The mean nearest-neighbour distance of GaInSbN (Pmc2_1) is calculated at several values of strain along [001] under uniaxial stress with PBEsol in the unnamed plane-wave code, until it reaches 2.1949 Å to within 0.0008 Å. Calculations are available only at -2, -1, 0, +1 and +2 %.

Starting at -2 %, the result is 2.1911 Å.

At this stage the result is too low. It is known that stretching a crystal usually moves its atoms apart, so the search moved to 0 %, which gave 2.1980 Å.

A linear estimate from the last two runs puts the target at roughly -0.9 %. The closest setting available is -1 %, and it gives 2.1944 Å.

The target is met at -1 %, where the value is 2.1944 Å. The search took three runs.

The table below gives every run, in chronological order.

| strain (%) | mean nearest-neighbour distance (Å) |
|---|---|
| -2 | 2.1911 |
| 0 | 2.1980 |
| -1 | 2.1944 |